We search for the biaxial strain in the (001) plane that brings the mean nearest-neighbour distance of AlSb (zinc blende) to 2.667 Å, allowing 0.001 Å, using PBEsol in ABINIT 10.8.3. The setting can take the values -0.8, 0, +0.8 and +1.6 %, and runs at intermediate settings are not possible.

We start at +1.6 % and obtain 2.681 Å. The current result is too high, and stretching a crystal usually moves its atoms apart. The search accordingly continues with +0.8 % and obtains 2.674 Å.

Drawing a straight line through the last two points gives about 0.00 %. The nearest setting we can use, 0 %, yields 2.667 Å. The result is close enough to 2.667 Å, and no further runs are needed.